This section searches 15 crystals that contain hafnium for one whose formation energy is -2.37 eV/atom, within 0.10 eV/atom. Each candidate is calculated separately with LDA in SIESTA. The candidates and their mean nearest-neighbour distances, taken from earlier calculations, are as follows.

| candidate | mean nearest-neighbour distance (Å) |
|---|---|
| HfTiNbWO8 (Pm) | 1.97 |
| HfSnSe2S2 (P-3m1) | 2.62 |
| Hf2Ti2N3 (R3m) | 2.14 |
| Zr3HfO8 (P-42m) | 2.06 |
| ZrHfNbMoO8 (P2) | 2.01 |
| ZrHfNb2O8 (I-4) | 2.05 |
| HfIn3N4 (Pm-3m) | 2.32 |
| SrHfAl2O6 (P4/mmm) | 1.95 |
| Zr2Hf3N5 (I4/mmm) | 2.23 |
| HfTiW2Mo2 (Imm2) | 2.76 |
| Hf2Ti3N5 (I4/mmm) | 2.11 |
| Zr2HfVTe8 (P3m1) | 2.82 |
| ZrHfO4 (R-3m) | 2.16 |
| HfCu2SnO4 (Cm) | 2.08 |
| Hf3TiH8 (I4/mmm) | 1.95 |

Among crystals that contain hafnium, earlier calculations indicate that those with a larger mean nearest-neighbour distance generally also have a higher formation energy, and the selection was made on this basis.

The first candidate is ZrHfNbMoO8, with a calculated formation energy of -3.21 eV/atom. To raise the result, a candidate with a larger mean nearest-neighbour distance is selected: Zr2Hf3N5 (2.23 Å), giving -2.41 eV/atom. Its value lies within the tolerance, and it is thus the crystal sought.